Using r2SCAN in the unnamed plane-wave code, the maximum zone-centre phonon frequency without LO shift is calculated for candidates from 11 crystals that contain bismuth in turn until one lies within 30.00 cm⁻¹ of 803.03 cm⁻¹. The following values of the volume per atom come from earlier calculations on the candidates.

```
candidate	structure	volume per atom (Å³)
CuBiO2	R-3m	17.20
TaGaCd2Bi4	Pmm2	35.18
Ba2TaBiO6	Fm-3m	15.93
SnBi	I-4m2	30.92
K2TaBiO6	Fm-3m	13.49
ThBiSe	P4/nmm	28.36
Sr2TaBiO6	Pmm2	16.79
BaCdBiF	P4/nmm	26.96
TlBiSe2	R-3m	30.16
Th2BiN2	I4/mmm	23.43
InBi2BrO4	P4/mmm	16.90
```

The candidates are crystals that contain bismuth. For such crystals that contain bismuth, earlier results link a larger volume per atom with a lower maximum zone-centre phonon frequency without LO shift in most cases. The choice relies on this link. The first candidate is TlBiSe2, with a maximum zone-centre phonon frequency without LO shift of 147.84 cm⁻¹. The result is too low, so the next candidate has a smaller volume per atom: K2TaBiO6, at 13.49 Å³. It gives 839.34 cm⁻¹. Fitting a straight line to the last two points gives a target volume per atom near 14.37 Å³. Ba2TaBiO6, with 15.93 Å³, is the nearest candidate left and gives 809.23 cm⁻¹. The value falls inside the tolerance. This is the crystal the search was for.